Among 13 crystals that contain lead, we search for one with an effective electron mass of 1.175 mₑ within 0.030 mₑ, calculating each candidate separately with r2SCAN in GPAW. Earlier calculations provide the minimum direct gap of each candidate, as listed below.

```
candidate   structure  minimum direct gap (eV)
HfSiGePbO8        P-1                      1.8
HgPbS2           R-3m                      1.1
ZrAl2PbO6       I-42m                      3.1
Ge2PbTe3         Immm                      0.5
PbS         rock salt                      0.6
PbTe        rock salt                      1.0
Cs2CdPbBr6     P4/mmm                      2.4
ZrSnPb2O6          Cm                      3.0
CsPbIF2        P4/mmm                      2.4
PbZrO3           I4/m                      2.7
HgPb3Se2S2         Cm                      1.3
Zn3PbSe2S2       Cmm2                      2.0
Pb3As2O8           C2                      3.9
```

Among crystals that contain lead, a larger minimum direct gap has mostly come with a larger effective electron mass in earlier results. The search used this to decide which candidate to try.

Starting with Ge2PbTe3, the calculated effective electron mass is 0.083 mₑ. This is too low, so a crystal with a larger minimum direct gap is next: Pb3As2O8, whose minimum direct gap is 3.9 eV. It gives 1.195 mₑ. The search stopped here, since this crystal gives the required value within the tolerance.